Among 12 crystals that contain aluminium, we searched for one with a minimum direct gap of 2.951 eV, within 0.100 eV, calculating one candidate at a time with CP2K 2026.2 at the PBE+D3(BJ) level. All calculations were carried out on structures that had been relaxed beforehand using PBEsol. The previously known mean atomic masses of the candidates are collected in the following table.

<table>
<tr><th>candidate</th><th>structure</th><th>mean atomic mass (u)</th></tr>
<tr><td>GaAlN2</td><td>Pmn2_1</td><td>31.18</td></tr>
<tr><td>AlIn5As3P3</td><td>P3m1</td><td>76.56</td></tr>
<tr><td>Al2Ga2Bi2O9</td><td>Pbam</td><td>50.36</td></tr>
<tr><td>GaAlAs2</td><td>F-43m</td><td>61.64</td></tr>
<tr><td>Al2SbP</td><td>P3m1</td><td>51.67</td></tr>
<tr><td>AlGaInP3</td><td>P3m1</td><td>50.74</td></tr>
<tr><td>Al4Ga2As5P</td><td>P3m1</td><td>54.41</td></tr>
<tr><td>AlGa2N3</td><td>Imm2</td><td>34.74</td></tr>
<tr><td>AlGaO3</td><td>R-3c</td><td>28.94</td></tr>
<tr><td>AlGaIn2O6</td><td>Cm</td><td>42.23</td></tr>
<tr><td>AlGa2Sb3</td><td>P3m1</td><td>88.62</td></tr>
<tr><td>GaAlAs2</td><td>R3m</td><td>61.64</td></tr>
</table>

For crystals that contain aluminium, earlier results indicate that the minimum direct gap is mostly smaller where the mean atomic mass is higher. We use this to guide the choice. We began with Al2Ga2Bi2O9, whose minimum direct gap comes out as 2.639 eV. As the result is too low, AlGaIn2O6 was taken next because of its lower mean atomic mass, 42.23 u, and it gives 1.582 eV. For AlGaIn2O6, the result moved away from the target rather than toward it, indicating that more than the mean atomic mass is at play. Since the result falls short of the target, we moved to a lower mean atomic mass and calculated AlGaO3 (28.94 u), obtaining 3.119 eV. On a linear estimate from the two most recent results, the target corresponds to a mean atomic mass near 30.39 u. The closest remaining candidate is GaAlN2, at 31.18 u. Its result is 2.999 eV. Since this lies within the tolerance, this crystal is the one that was looked for, and four runs were needed in all.